**Finding the right strain along [100] under uniaxial stress for a chosen minimum direct gap in SnSiO4 (P2)**

Calculations with PBE+D3(BJ), run in VASP, are used to find the strain along [100] under uniaxial stress that brings the minimum direct gap of SnSiO4 (P2) to 2.290 eV, allowing 0.007 eV either way. Each structure had first been relaxed with PBEsol, a separate method from that used for the calculations themselves. Only certain settings are open to the calculations here, namely -1.5, 0, +1.5 and +3 %.

The first run, at 0 %, gives 2.255 eV. That is too low, and a single run does not show which way to go, so a second is made at +3 %. It gives 2.146 eV. Drawing a straight line through the two most recent results puts the target near -1.0 %. We run at -1.5 %, the closest setting on offer, and get 2.295 eV. That lies within the tolerance, and no further runs are needed.